## The biaxial strain in the (0001) plane needed for a chosen volume per atom in MgZrB2O6 (R-3)

For MgZrB2O6 (R-3), which biaxial strain in the (0001) plane brings the volume per atom to 9.961 Å³, within 0.020 Å³? We calculate it with PET-OMat-S, using UPET 0.3.1. Only -2.25, -1.5, -0.75 and 0 % are possible settings for a run here.

The first run, at 0 %, gives 10.169 Å³. The value so far is too high. Since stretching a crystal usually gives it more volume, the next setting to try is -0.75 %, and it gives 10.079 Å³. Fit a straight line to the last two results and the target lands at roughly -1.73 %. At -1.5 %, the nearest setting, we get 9.999 Å³. We moved toward the target but not far enough. The next run, at -2.25 %, gives 9.916 Å³. The two neighbouring settings -2.25 % and -1.5 % give results on either side of 9.961 Å³, and both are outside the tolerance. -1.5 % is the nearer of the two, with 9.999 Å³. If we connect the two results with a straight line, it meets 9.961 Å³ at about -1.84 %.